Strain along [100] under uniaxial stress needed for a chosen volume per atom in GaCuS2 (I-42d)

The volume per atom of GaCuS2 (I-42d) should come to 18.625 Å³, within 0.005 Å³. I search over the strain along [100] under uniaxial stress, with r2SCAN in VASP 6.6.1. My choice is limited to -0.75, 0, +0.75 and +1.5 %.

At 0 % the result is 18.590 Å³. Current result: too low. Because stretching a crystal usually gives it more volume, the next setting is +0.75 %. It gives 18.628 Å³. This result is within the tolerance, so no further runs are needed. By interpolation, I estimate 18.625 Å³ at about +0.691 %.